The task is to find the biaxial strain in the (111) plane that brings the mean nearest-neighbour distance of CoSi2 (fluorite) to 2.303 Å, within 0.002 Å, with PBEsol calculations in SIESTA. Runs could be performed at -2.25, -1.5, -0.75 and 0 % and at no other settings.

A first calculation at 0 % gives 2.306 Å. The value so far is too high. Since stretching a crystal usually moves its atoms apart, the next setting is −1.5 %, which gives 2.287 Å. The target lies between the results at −1.5 % and 0 %, so the next run is at −0.75 %, between them. It gives 2.297 Å. Between the neighbouring settings −0.75 % and 0 % the value passes through the target of 2.303 Å, but neither result is within the tolerance. Of the two, 0 % comes closest, with 2.306 Å. Interpolating linearly, the target would be reached near −0.25 %.